## Search for a target density among crystals of space group P6/mmm

Calculations with r2SCAN in GPAW are used to identify, among 12 crystals of space group P6/mmm, a crystal with a density of 6.779 g/cm³, within 0.500 g/cm³. Candidates are taken one at a time. Known values of the mean atomic mass for all candidates are given in the table.

```
candidate  mean atomic mass (u)
LiAu2                       134
WO3                          58
BaSi2                        64
NaAlAg3                      75
CaPt5                       169
LuPt5                       192
CdCo                         86
BaAs2                        96
SrSi2                        48
RbAu5                       178
CaSi2                        32
LaPt3B                      147
```

Previous results for crystals of space group P6/mmm show mean atomic mass and density rising together in most cases, those with a higher mean atomic mass having a higher density. This was used to direct the search.

The first candidate is CaSi2, with a calculated density of 2.602 g/cm³.

Since the result is too low, NaAlAg3 is chosen next for its higher mean atomic mass of 75 u. Its calculated value is 6.422 g/cm³.

As the result lies within the tolerance, the search ended with this crystal.